We look for the biaxial strain in the (110) plane that brings the in-plane stress of CsCaCl3 (cubic perovskite) to -0.808 GPa, within 0.200 GPa, using PET-MAD-S 1.6+D3(BJ) calculations in UPET. Only the settings -3, -1.5, +1.5 and +3 % are available for runs.

The search starts at +3 %, which gives 1.379 GPa. The result so far is too high. As more stretching needs more tensile stress, the search moves to -1.5 %, which yields -0.860 GPa. That is within the tolerance. The search stops here, after two runs.